We search for the biaxial strain in the (001) plane at which the maximum zone-centre phonon frequency without LO shift of CdTe (zinc blende) reaches 140.6 cm⁻¹ within 0.4 cm⁻¹, computing each run with PBEsol in GPAW. The setup permits runs at -1.5, 0, +1.5 and +3 %. No intermediate or further settings enter the calculation.

We start at 0 % and obtain 142.5 cm⁻¹. The result exceeds the target. We test -1.5 % to learn which way the value moves and get 147.1 cm⁻¹. Wrong direction. The next run goes to +3 %, on the opposite side, and returns 138.8 cm⁻¹. A straight line through the two latest runs points to about +2.0 %. The closest available setting, +1.5 %, returns 140.8 cm⁻¹. The value falls within the tolerance. We stop the search.